# Screening of crystals of space group R-3m for minimum direct gap

For 9 crystals of space group R-3m, the question is which one reaches a minimum direct gap of 0.851 eV within 0.070 eV. One candidate after another is calculated with revTPSS, using VASP. The geometries come from an earlier relaxation with r2SCAN. For all candidates, the mean atomic mass is known already, as listed here.

| candidate | mean atomic mass (u) |
|---|---|
| Sc2AlIn2N5 | 41.66 |
| CuRhO2 | 49.61 |
| NaTaN2 | 57.99 |
| Sc2GaIn2N5 | 45.93 |
| CdPbSe2 | 119.39 |
| Mg2ZnCdO4 | 36.30 |
| LiAgCl2 | 46.43 |
| YSc2In2N5 | 47.85 |
| Sc3Zn2AlO8 | 30.04 |

Earlier results for crystals of space group R-3m show that those with a higher mean atomic mass mostly have a smaller minimum direct gap, and this guides the choice. First in line is Sc3Zn2AlO8. Its calculated minimum direct gap is 3.268 eV. Too high a result leads to CdPbSe2, a candidate with a higher mean atomic mass (119.39 u). The calculation gives 0.849 eV. In total two runs were needed to find the crystal that was looked for.